## Searching crystals of four elements for a crystal with a given minimum direct gap

One candidate at a time, DD-RSH-CAM calculations in VASP give the minimum direct gap of 9 crystals of four elements, until one reaches 2.0 eV within 0.1 eV. A prior relaxation with r2SCAN provided the crystal structures for these calculations.

The mean atomic mass of each candidate is already known and is listed below.

```
candidate             mean atomic mass (u)
ScPSe2S2 (C2)                         49.7
MgSiAsP (I2_12_12_1)                  39.6
MgSnAsP (I2_12_12_1)                  62.2
CuAu2PS4 (I-4)                        77.1
MgPbAsP (I2_12_12_1)                  84.4
TaNbAl2O8 (P2)                        38.0
MgGeAsP (I2_12_12_1)                  50.7
MgGaInO4 (R3m)                        39.0
Y2AlInN4 (P3m1)                       47.0
```

In crystals of four elements, the minimum direct gap is mostly smaller when the mean atomic mass is higher, as earlier results show. The search uses this trend to pick candidates.

The search starts with Y2AlInN4, which gives 2.2 eV.

The result is too high, so the next candidate has a higher mean atomic mass: ScPSe2S2, with 49.7 u. It gives 2.3 eV.

For ScPSe2S2, the result moved the wrong way. The mean atomic mass is therefore not the only factor, and the search continues. With the value too high, MgGeAsP follows, with a higher mean atomic mass of 50.7 u. It yields 2.0 eV.

MgGeAsP meets the target of 2.0 eV with 2.0 eV, after three runs.